Calculations with PBEsol in VASP 6.6.1 seek the share of Sn replaced by Ge at which the volume per atom of SnF2 (P4_12_12) equals 16.76 Å³, within 0.06 Å³. Calculations are available only at 0, 25, 50, 75 and 100 %.

The first run, at 0 %, gives 17.38 Å³.

A result that is too high at an extreme setting leaves settings on one side only. The search therefore continued with 50 %. This run gave 16.63 Å³.

The runs at 0 % and 50 % enclose the target. The next run, at 25 %, gives 16.91 Å³.

No available setting met the tolerance. The target of 16.76 Å³ lies between the results for 25 % and 50 %, but neither is close enough. The closer result came from 50 %, with 16.63 Å³. A straight line between the two results reaches 16.76 Å³ at about 38 %.